## The pressure that gives GeSb2S4 (R3m) a chosen lattice parameter c

The target is a lattice parameter c of 37.28 Å for GeSb2S4 (R3m), within 0.10 Å. The setting to vary is pressure. Each run uses r2SCAN+rVV10 in the unnamed code. The settings at which a calculation may be performed are restricted to 0, 1.5, 3 and 6 GPa.

The first result is 38.37 Å. It comes from the run at 0 GPa.

So far the result was too high. It is known that pressure usually shortens the lattice parameters. That pointed to 1.5 GPa as the next setting. The run gave 37.30 Å.

This is within the tolerance. The search ends here.